# Looking through crystals of space group R3 for the elastic constant C11 we are after

Here is the question. Which of these 14 crystals of space group R3 has an elastic constant C11 of 289.56 GPa, within 9.00 GPa? We calculate the elastic constant C11 one candidate at a time, with MACE-MPA-0 in MACE 0.3.16. The table below lists the volume per atom for each candidate. These values come from earlier calculations.

```
candidate       volume per atom (Å³)
TiFe2BiO6                      12.20
ScAl2InS6                      19.64
Cr2AlSbSe6                     24.23
NiSnBi2O6                      13.52
Mg2Zn2GeSn3O12                 11.40
Ti2AgSbO6                      14.34
LaAlBi2O6                      14.78
Mn2FeSnO6                      11.43
Ti2AlCuO6                      10.12
MgCdSn2O6                      12.51
InSnPS6                        21.27
Ru4Si3Pb                       15.00
NaLi3Nb2Sb2O12                 11.27
Al3BiO6                        10.32
```

For crystals of space group R3, a larger volume per atom mostly goes with a lower elastic constant C11. That is what earlier results show. So it guides which candidate we pick.

The first candidate is Mn2FeSnO6. Its elastic constant C11 comes out at 226.58 GPa.

That is too low. So we want a crystal whose volume per atom is smaller. We take Ti2AlCuO6, with a volume per atom of 10.12 Å³. It gives 333.57 GPa.

A linear estimate from the last two points says the volume per atom should be about 10.66 Å³. The closest remaining candidate is Al3BiO6, with 10.32 Å³. Its result is 320.00 GPa.

That is too high. So we want a crystal whose volume per atom is larger. We take Mg2Zn2GeSn3O12, with a volume per atom of 11.40 Å³. It gives 281.37 GPa.

That result falls inside the tolerance. The search ends here with this crystal, after four runs.